My aim was to find a crystal among 12 crystals of space group Immm with a maximum zone-centre phonon frequency without LO shift of 685.0 cm⁻¹, allowing a deviation of 20.0 cm⁻¹. Each candidate was calculated separately with PET-MAD-S 1.6 in UPET.

Earlier calculations give the mean nearest-neighbour distance for every candidate. I list them below.

```
candidate   mean nearest-neighbour distance (Å)
NbV2CN2                                  2.0834
Hf2NbCN2                                 2.2387
Y2Sc3N5                                  2.2868
HfNb4N5                                  2.1976
Na2Au3                                   2.8298
Pb5Se4S                                  3.0526
Hg2PbTeSe2                               2.8566
Ta2NbC3                                  2.2205
ZrMo4N5                                  2.1426
Zr4Hf3N7                                 2.2595
Ti4VN5                                   2.0958
GaIn2S3                                  2.7318
```

Since earlier results for crystals of space group Immm show that a larger mean nearest-neighbour distance mostly means a lower maximum zone-centre phonon frequency without LO shift, I used the mean nearest-neighbour distance to decide where to look next.

The search started with ZrMo4N5, whose maximum zone-centre phonon frequency without LO shift turned out to be 627.4 cm⁻¹.

Because the result was too low, I looked for a smaller mean nearest-neighbour distance and chose NbV2CN2 at 2.0834 Å. I got 672.7 cm⁻¹.

So this is the crystal I was searching for, and I stopped at this point.